We look for the biaxial strain in the (0001) plane that gives Ge2BiSbTe5 (R3m) an in-plane stress of -1.372 GPa, within 0.100 GPa. Each run is an LDA calculation in CP2K. Only the settings -1.6, -0.8, +0.8 and +1.6 % can be used for the runs.

First we calculate at +1.6 %. This gives 1.285 GPa.
With +0.8 % we get 0.662 GPa. We chose this setting because the last value was too high and more stretching needs more tensile stress.
A straight line through the last two points crosses the target near -1.81 %. The closest setting we can run is -1.6 %. It gives -1.387 GPa.
This is close enough to -1.372 GPa. We stop after three runs.